Search over pressure for a target volume per atom in AlCoCu (Pm)

At which pressure does the volume per atom of AlCoCu (Pm) reach 11.75 Å³, within 0.03 Å³? Calculations with SevenNet-l3i5 in SevenNet 0.13.0 answer this question. Calculations can only be run at 0, 2.5, 5 and 7.5 GPa.

Starting at 0 GPa, the calculation yields 12.11 Å³.

It is known that pressure lowers the volume per atom. As the current value is too high, the next setting is 5 GPa, and it gives 11.75 Å³. This lies within the tolerance, and the search ends here.